Selecting among crystals that contain indium a crystal with a prescribed longitudinal speed of sound

From 12 crystals that contain indium, a crystal is to be identified whose longitudinal speed of sound is 6.7 km/s, within 0.1 km/s. The longitudinal speed of sound is obtained one candidate at a time from SevenNet-0 calculations in SevenNet 0.13.0.

The values of volume per atom from earlier calculations are collected in the following table.

| candidate | structure | volume per atom (Å³) |
|---|---|---|
| InSb | wurtzite | 36.55 |
| AlInO3 | Cc | 15.50 |
| InCuAgRh | Pmmm | 16.22 |
| Al3InP4 | P-43m | 22.12 |
| ZnIn4HgO8 | F-43m | 14.10 |
| In2CdAg5 | I4/mmm | 19.49 |
| AlGaIn2O6 | P-6m2 | 11.62 |
| AlIn5Sb6 | Cm | 35.44 |
| ScInSe2 | R3m | 26.29 |
| ScGa2InO6 | P3m1 | 11.96 |
| AlGa3InP5 | Imm2 | 21.84 |
| In3SbO6 | R3 | 13.71 |

The choice is guided by earlier results for crystals that contain indium: where the volume per atom is larger, the longitudinal speed of sound mostly takes a smaller value.

For In3SbO6, the first candidate, the calculation gives 5.1 km/s. The value is too low. Taking AlGaIn2O6 next, whose volume per atom is 11.62 Å³ and thus smaller, gives 6.7 km/s. The search is thus complete: this crystal meets the requirement within the tolerance.